For GaAs (zinc blende), the aim was to find the biaxial strain in the (001) plane at which the minimum direct gap came to 0.49 eV, to within 0.03 eV. This was done by calculations with r2SCAN, using the unnamed code. Only the settings -1.5, 0, +1.5 and +3 % were open to calculation.

The search began at 0 %, where the value came out at 0.96 eV.
As the result lay above the target and the direction was not yet known, a second run was made at +3 %. This gave 0.48 eV.
The result at +3 %, 0.48 eV, was close enough to 0.49 eV, and the search stopped there.